We want the density of Co2SiGe (P2_1) at 8.01 g/cm³, within 0.01 g/cm³, and need the strain along [100] under uniaxial stress that gets us there. Method: PBEsol, program: VASP. The available settings are limited to -1, 0, +1 and +2 %, and the answer must be sought among these.

First run at 0 %: 8.08 g/cm³.

The value so far is too high. Since stretching a crystal usually lowers its density, the next run uses +2 %, which gives 8.01 g/cm³.

This falls within the tolerance of the target, and the search ends after two runs.